## Search among films with (11-20) faces for a target surface energy

Target: a surface energy of 0.691 J/m², within 0.010 J/m². Candidates: 8 films with (11-20) faces. Each is calculated in turn with PBEsol in GPAW 26.7.0.

Known values of the mean nearest-neighbour distance from earlier calculations are listed for all candidates.

| candidate | crystal structure | film | mean nearest-neighbour distance (Å) |
|---|---|---|---|
| Si3Ge4C(11-20) | P3m1 | 7.5 Å | 2.2152 |
| CdPbSeS(11-20) | R3m | 8.1 Å | 2.6494 |
| GaInAs2(11-20) | P3m1 | 6.2 Å | 2.4962 |
| TaAgO3(11-20) | R-3c | 5.5 Å | 1.9501 |
| ScB2(11-20) | P6/mmm | 6.3 Å | 1.9424 |
| Si2GeC(11-20) | P3m1 | 3.5 Å | 1.9220 |
| GaSb(11-20) | wurtzite | 6.5 Å | 2.6342 |
| BaZrPI(11-20) | R3m | 4.1 Å | 2.7505 |

Earlier results cover films with (11-20) faces. Within this group, the surface energy is mostly lower when the mean nearest-neighbour distance is larger. This trend guides the next choice.

Run 1: TaAgO3(11-20). Result: 0.763 J/m².

The last result is too high. A crystal with a larger mean nearest-neighbour distance is next. This is Si3Ge4C(11-20), with a mean nearest-neighbour distance of 2.2152 Å. It gives 0.696 J/m².

Its value meets the target of 0.691 J/m² within the tolerance. The search stops with this crystal.